We wish to determine the biaxial strain in the (001) plane for which MgSn5O6 (P4mm) has a mean nearest-neighbour distance of 2.200 Å, allowing a tolerance of 0.002 Å. Each trial is a calculation with MACE-MPA-0+D3(BJ), carried out in MACE 0.3.16. Runs may be carried out at -1.2, 0, +1.2 and +2.4 %, and at no other settings.

The calculation at 0 %, our starting point, gives 2.175 Å. We know from physics that stretching a crystal usually moves its atoms apart. With the present value too low, the appropriate next setting is +2.4 %, and the calculation there gives 2.200 Å. This lies within the tolerance of the target, and the search ends here after two runs.